The density of states near the Fermi level of InAs (rock salt) as a function of the thickness of a film with (110) faces

This search aims to find the thickness of a film with (110) faces at which InAs (rock salt) attains a density of states near the Fermi level of 0.353 states/eV per atom, to within 0.010 states/eV per atom, using v2-sregTM calculations in VASP 6.6.1. All structures had previously been relaxed with r2SCAN, a different method from the one used for the properties. Only the settings 4, 8, 12 and 16 Å were available for the calculations, and any answer must be drawn from them.

At 16 Å, the initial run gives 0.551 states/eV per atom. With the first run at a limit of the range and its value too high, the search could move in one direction only. It turned next to 8 Å, and the result was 0.360 states/eV per atom. This lies within the tolerance, so the search ends here.